## Finding a crystal with a given minimum direct gap among crystals of space group Fm-3m

The search covers 12 crystals of space group Fm-3m, with the goal of a minimum direct gap of 3.666 eV within 0.200 eV. One candidate at a time is calculated with HSE06@PBE, run in GPAW. The crystal structures used here had been relaxed beforehand with PBE.

The following table lists the candidates together with their known mean atomic mass.

```
candidate   mean atomic mass (u)
Ba3WO6                      69.2
Na2TaNbO6                   41.6
Cs2PtBr6                   104.5
Ba2TaPO6                    58.3
Ca2SbPO6                    32.9
BaCaHf2O6                   63.0
Rb2NaYF6                    39.7
Cs2CdHgCl6                  79.2
NaLaSn2O6                   49.5
Sr2AlSbO6                   42.0
TaSn2BiO6                   72.3
Cs2RbInF6                   58.0
```

Earlier results for crystals of space group Fm-3m show that those with a higher mean atomic mass mostly have a smaller minimum direct gap. This trend guides the choice of the next candidate.

Starting with NaLaSn2O6, we obtain 3.036 eV. Since the last result is too low, Sr2AlSbO6 is chosen next for its lower mean atomic mass of 42.0 u. The calculation gives 3.644 eV. This crystal is therefore the one that was looked for, and the search ends here.